## Finding the pressure that gives ZnGeN2 (R3m) a chosen density

Using PET-OMat-S in UPET, we look for the pressure that brings the density of ZnGeN2 (R3m) to 5.77 g/cm³, within 0.02 g/cm³. We treat the settings as a discrete list: 0, 2.5, 5, 7.5 and 10 GPa. A run at any value outside this list is not possible.

The first run, at 10 GPa, gives 6.14 g/cm³. The value so far is too high. Since pressure raises the density, we move to 5 GPa, which gives 5.96 g/cm³. We fit a straight line to the last two runs and read off about -0.3 GPa. The run at 0 GPa, nearest to that, gives 5.77 g/cm³. We stop here: 0 GPa gives 5.77 g/cm³, close enough to 5.77 g/cm³, and the search takes three runs.